# Search among crystals of space group Cm that contain arsenic for a target effective electron mass

Search over 12 crystals of space group Cm that contain arsenic for an effective electron mass of 0.101 mₑ, within 0.010 mₑ. Method: PBEsol. Program: VASP 6.6.1. One candidate per run.

From earlier calculations, the candidates have the following values of minimum direct gap.

```
candidate       minimum direct gap (eV)
Ga7As2P3N2                         0.43
Al3Ga3As2N4                        1.90
Al5In2Sb4AsP2                      0.56
Al5In3Sb4As2P2                     0.45
Ga4As3F3                           0.76
LaAs3O8                            2.51
Al2Ga3Sb3As2                       0.32
GaB4As5                            0.63
Ga5SbAs3P                          0.32
Al3In5As4P4                        0.63
Al3In3As5P                         0.72
Al4GaAs5                           1.56
```

In earlier data on crystals of space group Cm that contain arsenic, candidates whose minimum direct gap is larger mostly also have an effective electron mass that is larger. The next pick relies on this.

The search starts with Al3Ga3As2N4. The result is 0.162 mₑ. That is too high. So the next candidate has a smaller minimum direct gap: Al4GaAs5, with 1.56 eV. It gives 0.095 mₑ. This is the one that was looked for, with the target of 0.101 mₑ met.